## Matching a wanted maximum atomic spin moment within sheets that contain iron: a computational search

Using GPAW 26.7.0 with PBE+D3(BJ), we calculate the maximum atomic spin moment of 9 sheets that contain iron, one at a time, until one reaches 3.4 μB within 0.1 μB.

For each candidate, the density of states near the Fermi level is already known from earlier calculations:

| candidate | form | DOS within 0.2 eV of the Fermi level (states/eV per atom) |
|---|---|---|
| FeCoO4 | 2 layers | 0.6 |
| Fe4Te3Se | 2 layers | 0.6 |
| Fe2TeSe | 2 layers | 0.7 |
| Mn2FeO6 | 2 layers | 0.5 |
| Ca2FeClO3 | 2 layers | 0.4 |
| FeTe | 2 layers | 0.6 |
| NbFeTe3 | single layer | 0.4 |
| MnFeTeSe | single layer | 0.6 |
| VFeTe2S2 | single layer | 0.5 |

We are guided by a trend from earlier results for sheets that contain iron: a higher density of states near the Fermi level mostly comes with a smaller maximum atomic spin moment.

The first result, for VFeTe2S2, is 1.0 μB.

Since the value falls short, we try Ca2FeClO3, whose density of states near the Fermi level is lower at 0.4 states/eV per atom. It gives 3.4 μB.

The search ends here, since this crystal is the one that matches 3.4 μB.